This page tracks a search for the pressure that brings the minimum direct gap of Cs2Se (P6_3/mmc) to 3.299 eV within 0.020 eV, with each run done in VASP at the G0W0@PBEsol level. Before these calculations, all structures were relaxed with PBE. Because runs can only be done at 0, 0.5, 1 and 2 GPa, the question has to be settled at one of these settings.

The first run, at 0 GPa, gives 3.152 eV. The first run used the setting at the very end of the range, and its result came out too low. That leaves only the settings on one side of it, so the next run used 0.5 GPa, which gave 3.296 eV. That is close enough to the target of 3.299 eV, and no further runs are needed.